For AlGa5N6 (P3m1), the density is to be brought to 5.75 g/cm³, within 0.01 g/cm³, by varying the biaxial strain in the (0001) plane. Calculations with PET-OMat-S+D3(BJ) in UPET supply the values. Calculations are available only at -1.5, -1, -0.5 and 0 %.

A first calculation at 0 % yields 5.62 g/cm³. It is established that stretching a crystal usually lowers its density. With the value so far too low, the search continues at -1 %. The result is 5.71 g/cm³. The last two runs, joined by a straight line, meet the target near -1.44 %. Of the available settings, -1.5 % is closest. It gives 5.75 g/cm³. This meets the tolerance. The search is complete.